Using r2SCAN+rVV10 in VASP 6.6.1, we looked for the thickness of a film with (11-20) faces at which the band gap of GaBN2 (P3m1) comes to 2.37 eV, allowing a deviation of 0.02 eV. The geometries used here come from earlier relaxations with r2SCAN. Calculations are available only at 4.3, 5.7, 7.2 and 8.6 Å, so the answer is limited to these settings.

We started at 8.6 Å, which gives 2.42 eV. With the first run at an extreme setting giving too high a value, there was only one way to go, and 5.7 Å was run next, giving 2.22 eV.

With the target between the values at 5.7 Å and 8.6 Å, we tried 7.2 Å, between the two, which yields 2.37 eV. With this the target of 2.37 eV is met within the tolerance, and the search is complete.

All of these runs are collected in the following table in the order in which they were carried out.

\begin{tabular}{lr}
\hline
thickness (Å) & band gap (eV) \\
\hline
8.6 & 2.42 \\
5.7 & 2.22 \\
7.2 & 2.37 \\
\hline
\end{tabular}